At which biaxial strain in the (0001) plane does the band gap of Tl2SnAs2S6 (P-3) come to 0.83 eV, within 0.02 eV? Calculations with PBE in CP2K 2026.2 are used to answer this. All structures had previously been relaxed with r2SCAN. Only the following settings can be computed: -2.4, -1.2, 0, +1.2 and +2.4 %.

The search begins at 0 %, which gives 0.94 eV.

This is above the target, and one run does not show which direction lowers it, so a second run is made at -2.4 %. It gives 1.11 eV.

The linear estimate from the last two runs is about +1.6 %. The closest setting that can be run is +1.2 %, and it gives 0.82 eV.

The result lies close enough to the target of 0.83 eV, so no further run is needed.